Out of 13 crystals that contain sodium, we want the one with a density of states near the Fermi level of 0.450 states/eV per atom within 0.010 states/eV per atom. The density of states near the Fermi level comes from WC calculations in FLEUR MaX-R8.1, done candidate by candidate. We did not relax the structures again here. They come from an earlier relaxation with PBEsol.

Below is the mean atomic mass of each candidate, known before the search starts.

| candidate | structure | mean atomic mass (u) |
|---|---|---|
| NaAlGe | P4/nmm | 41 |
| NaMoO2 | R-3m | 38 |
| Na2PdH2 | I4/mmm | 31 |
| NaIn2 | I4/mmm | 84 |
| NaPb | P4/mmm | 115 |
| Na2ScBiSb | P4/nmm | 84 |
| NaSb | P4/mmm | 72 |
| NaAg2Sb | Heusler | 90 |
| NaAg2 | cubic Laves | 80 |
| NaGa2 | I4/mmm | 54 |
| NaTl | Fd-3m | 114 |
| NaAlSi | P4/nmm | 26 |
| Na2OsBr6 | Fm-3m | 80 |

A useful guide for crystals that contain sodium: in earlier results, a higher mean atomic mass mostly came with a higher density of states near the Fermi level. We choose candidates with this in mind.

The first candidate is NaMoO2. Its density of states near the Fermi level comes out as 0.263 states/eV per atom. Since we fell short, we look for a higher mean atomic mass. NaSb, at 72 u, gives 0.306 states/eV per atom. That is too low, so next we take a crystal with a higher mean atomic mass: NaAg2Sb, whose mean atomic mass is 90 u. It gives 0.141 states/eV per atom. This goes against our rule of thumb: NaAg2Sb took us away from the target. So the mean atomic mass is only a rough guide, and the search goes on. Since we fell short, we look for a higher mean atomic mass. NaPb, at 115 u, gives 0.443 states/eV per atom. That meets the target of 0.450 states/eV per atom within the tolerance, and the search stops here.